At what biaxial strain in the (010) plane does Ga2O3 (C2/m) reach a density of 5.753 g/cm³, within 0.010 g/cm³? Calculations with MACE-MPA-0 in MACE can answer that, as follows. The set of settings is fixed at -1.5, -0.75, 0, +0.75 and +1.5 %, and runs outside that set are not possible.

The first calculation is at 0 % and yields 5.695 g/cm³. So far the result is too low, and because stretching a crystal usually lowers its density, the search moves to −1.5 %. That run gives 5.817 g/cm³.

Fitting a straight line to the last two runs gives roughly −0.71 %. Taking the nearest available setting, −0.75 %, the result is 5.756 g/cm³. That is within tolerance of the target, so the search stops here.